Target: an electron affinity of 3.13 eV, with a tolerance of 0.08 eV, from a pool of 14 films with (11-20) faces. We calculate candidates one by one with r2SCAN in VASP 6.6.1.

For each candidate, the band gap is already known from earlier calculations, as listed here.

```
candidate         crystal structure             film  band gap (eV)
MgZnSe2(11-20)                 P3m1            6.2 Å          3.049
LiTaO3(11-20)                   R3c           10.4 Å          4.007
CaGaGeH(11-20)                 P3m1           10.4 Å          0.665
CaCuSb(11-20)              P6_3/mmc            8.8 Å          1.011
YAlO3(11-20)                   R-3c           10.5 Å          4.744
SiGeSn2(11-20)                 P3m1  6.3 Å, H-capped          1.864
MgTe(11-20)                wurtzite           11.4 Å          3.306
Al2O3(11-20)                    R3m            9.0 Å          4.113
TaSiC2(11-20)                   R3m            6.4 Å          0.316
SiC(11-20)                 wurtzite  4.6 Å, H-capped          4.101
ZnHgSe2(11-20)                  R3m            6.2 Å          1.496
KIO3(11-20)                     R3m            9.2 Å          3.576
In3AsP2(11-20)                 P3m1            8.4 Å          1.458
Ga2In3As5(11-20)                R3m            8.4 Å          1.298
```

The choice follows a trend seen for films with (11-20) faces. Earlier results show that a larger band gap mostly comes with a smaller electron affinity. First up is Ga2In3As5(11-20), which gives 3.88 eV. That is too high, so the next pick has a larger band gap: MgZnSe2(11-20), at 3.049 eV. It gives 3.17 eV. That is close enough to 3.13 eV. This crystal is the answer, and the search took two runs.